The task is to find the number of layers that gives InS (P6_3/mmc) a minimum direct gap of 1.5 eV, to within 0.1 eV. The runs use PBE+D3(BJ) in GPAW 26.7.0. Calculations are available only at the following settings: 1, 2, 3 and 4 layers.

A first calculation at 3 layers yields 1.2 eV. Since the result is too low and one run cannot tell the direction, a second run follows at 4 layers. It gives 1.1 eV. The result moved the wrong way, so the next run is at 1 layer, on the other side. It yields 2.0 eV. The results at 1 layer and 3 layers enclose the target. A run at 2 layers gives 1.5 eV. Here the result meets the tolerance, and the search ends.